Which of the crystals that contain sulfur has the density we want

Here the search runs over 10 crystals that contain sulfur: the aim is a density of 5.08 g/cm³, within 0.08 g/cm³, and each candidate is calculated on its own with PBEsol in the unnamed plane-wave code.

For every candidate, the mean atomic mass is known in advance:

```
candidate,structure,mean atomic mass (u)
Cd2SO,P4/mmm,68
MnHg2S3,I-4m2,92
GeSeS,P4/mbm,61
InAg2BS4,I-4,59
BeCu3S4,P-43m,41
Cd6TeSeS4,P3m1,84
Cd5Te2SeS2,R3m,96
Cd6Hg2Se5S3,R3m,98
Zn8SO7,P3m1,42
Cd2SeS,P4/nmm,84
```

Earlier results for crystals that contain sulfur show that those with a higher mean atomic mass mostly have a higher density as well, which helps to guide the choice.

1. The search opens with Cd6TeSeS4, and the result is 5.23 g/cm³.
2. Too high, so we turn to a lower mean atomic mass, choosing Cd2SO (68 u), which gives 6.90 g/cm³.
3. Contrary to the rule of thumb, Cd2SO takes us further from the target, a reminder that the mean atomic mass is not the whole story. We carry on. To bring the value down, the next choice has a lower mean atomic mass: BeCu3S4, at 41 u, giving 4.23 g/cm³.
4. To bring the value up, the next choice has a higher mean atomic mass: InAg2BS4, at 59 u, giving 4.98 g/cm³.
5. Joining the last two results with a straight line gives a mean atomic mass of about 61 u for the target, and among the remaining crystals GeSeS (61 u) lies nearest. Its result is 5.07 g/cm³.

With that result, the search has found its crystal, after five runs.